This study addressed the pressure required for a lattice parameter c of 6.4861 Å in PdS (P4_2/m), within 0.0080 Å. The lattice parameter c was calculated with r2SCAN using GPAW. Only the settings 0, 3, 6 and 12 GPa were available for the calculations.

A first calculation was performed at 0 GPa and yielded 6.6391 Å. It is known that pressure usually shortens the lattice parameters. As the current value was too high, 6 GPa was tried next and yielded 6.5549 Å. A linear estimate based on the last two runs gave about 10.9 GPa, and the next calculation was made at the nearest setting, 12 GPa. It gave 6.4873 Å. The result was accordingly accepted as matching the target of 6.4861 Å, and the search was stopped.